# Determination of the biaxial strain in the (100) plane that gives Ni2AsP (C2/m) a specified volume per atom

To establish the biaxial strain in the (100) plane that gives Ni2AsP (C2/m) a volume per atom of 13.437 Å³, within 0.020 Å³, a series of SevenNet-l3i5 calculations is run in SevenNet 0.13.0. Calculations are available only at 0, +0.8, +1.6 and +2.4 %.

Initially, a run is made at 0 %. It returns 13.392 Å³.

The value obtained so far is too low. Since stretching a crystal usually gives it more volume, the next setting is +1.6 %, which gives 13.619 Å³.

The results at 0 % and +1.6 % lie on either side of the target. A run at +0.8 %, which falls between them, gives 13.502 Å³.

The results for 0 % and +0.8 %, two neighbouring settings, enclose the target of 13.437 Å³, and no setting between them is available. Neither result is within the tolerance. The closer one is 0 %, with 13.392 Å³, and a straight-line estimate reaches the target at about +0.33 %.